### The Poisson's ratio of AlInAs2 (P-4m2) as a function of biaxial strain in the (001) plane

Calculations with PBEsol in Quantum ESPRESSO 7.5 are used to find the biaxial strain in the (001) plane at which the Poisson's ratio of AlInAs2 (P-4m2) comes to 0.2698, to within 0.0010. Calculations are available only at -1, 0, +1 and +2 %.

Starting at 0 %, the calculation gives 0.2830. This is above the target. As a single run does not show which direction to take, a second run is made at -1 %. It gives 0.2902. The last two results, joined by a straight line, point to about +1.8 %. The nearest available setting is used, at +2 %, and gives 0.2693. This satisfies the tolerance. The search therefore ends, having required three runs in total.